**Matching a wanted basal-plane thermal expansion coefficient at 300 K within a set of crystals of space group P-3m1**

Here we search 9 crystals of space group P-3m1 for a basal-plane thermal expansion coefficient at 300 K of 3.95 ×10⁻⁶/K, allowing 0.40 ×10⁻⁶/K. The calculations use PBEsol in VASP and treat one candidate at a time.

From earlier calculations, the bulk modulus of each candidate is already known. The values are listed below.

\begin{tabular}{lr}
\hline
candidate & bulk modulus (GPa) \\
\hline
Ga3Ni2 & 144 \\
CaCd2Sb2 & 45 \\
Rb2PtC2 & 40 \\
Hf2TiC2N & 264 \\
Y2SO2 & 128 \\
HfMoC2 & 280 \\
CaMg2Sb2 & 43 \\
Cd2SnS3 & 75 \\
BaCd2As2 & 51 \\
\hline
\end{tabular}

For crystals of space group P-3m1, earlier results suggest a simple trend: the bulk modulus and the basal-plane thermal expansion coefficient at 300 K tend to move in opposite directions, so a higher bulk modulus mostly means a smaller basal-plane thermal expansion coefficient at 300 K. We let this trend guide the search. For BaCd2As2, the first crystal we calculate, the basal-plane thermal expansion coefficient at 300 K is 12.05 ×10⁻⁶/K. The result is above the target. We therefore choose a candidate with a higher bulk modulus, namely Ga3Ni2 at 144 GPa, and obtain 13.70 ×10⁻⁶/K. The result for Ga3Ni2 moved away from the target, against the rule of thumb, so the bulk modulus is not all that counts. We continue the search. Since the value is too high, the next candidate should have a higher bulk modulus. We take Hf2TiC2N, with 264 GPa, which gives 5.73 ×10⁻⁶/K. We are above the target, and a crystal with a higher bulk modulus comes next: HfMoC2, at 280 GPa. Its result is 3.96 ×10⁻⁶/K. This is close enough to the target, so we have found the crystal in question.